For WO3 (P6/mmm), which share of O replaced by S gives a density of 4.163 g/cm³, within 0.100 g/cm³? We answer this with calculations in VASP 6.6.1, using r2SCAN. The choice of settings is limited to 0, 33.3, 66.7, 77.8 and 100 %, and no further values can be calculated.

The search starts at 33.3 %. The result there is 5.607 g/cm³.

The value is too high. A single run cannot tell us in which direction to move, so we try 77.8 % next, which gives 4.533 g/cm³.

Drawing a straight line through the last two results, we expect the target at about 93 %. The nearest setting we can use is 100 %. It gives 4.216 g/cm³.

Since this is close enough to 4.163 g/cm³, the search ends at this point.